# Screening crystals of space group Cmm2 by Young's modulus

Using SevenNet with SevenNet-0, we calculate the Young's modulus of 14 crystals of space group Cmm2, one at a time, looking for a value of 169.45 GPa within 9.00 GPa.

From previous calculations we already know the formation energy of each candidate. These values are collected in the following table.

```json
[
  {"candidate": "SiGeSn2O8", "formation energy (eV/atom)": -1.8454},
  {"candidate": "TiSiSn2O8", "formation energy (eV/atom)": -2.2045},
  {"candidate": "Ga3InSb2As2", "formation energy (eV/atom)": -0.2042},
  {"candidate": "HfSiSn2O8", "formation energy (eV/atom)": -2.3151},
  {"candidate": "Zr3Hf2NbZn6", "formation energy (eV/atom)": -0.1536},
  {"candidate": "Si5Sn2C", "formation energy (eV/atom)": 0.3117},
  {"candidate": "Be3CdTe2S2", "formation energy (eV/atom)": -0.5396},
  {"candidate": "ZrGeSn2O8", "formation energy (eV/atom)": -2.0507},
  {"candidate": "Co13Rh3", "formation energy (eV/atom)": 0.0047},
  {"candidate": "CuSn2O3", "formation energy (eV/atom)": -1.0540},
  {"candidate": "Zr3HfNb2Zn6", "formation energy (eV/atom)": -0.1186},
  {"candidate": "Ti2IrRuO8", "formation energy (eV/atom)": -1.9371},
  {"candidate": "ZnCd3Te2Se2", "formation energy (eV/atom)": -0.5550},
  {"candidate": "Mg3CdTe2S2", "formation energy (eV/atom)": -0.9823}
]
```

For crystals of space group Cmm2, previous calculations suggest that as the formation energy rises, the Young's modulus tends to fall. We choose the next candidate on that basis.

The search begins with Si5Sn2C, for which the result is 81.20 GPa.

The value lies below the target, and the next choice is therefore ZnCd3Te2Se2, with a lower formation energy of −0.5550 eV/atom. Its result is 33.60 GPa.

The rule of thumb fails here: ZnCd3Te2Se2 lies further from the target than before. The formation energy is not all that counts, and the search continues. Since the value is too low, we try Ti2IrRuO8, whose formation energy is lower at −1.9371 eV/atom. The result is 177.62 GPa.

That is within the tolerance, so the search ends here after three runs.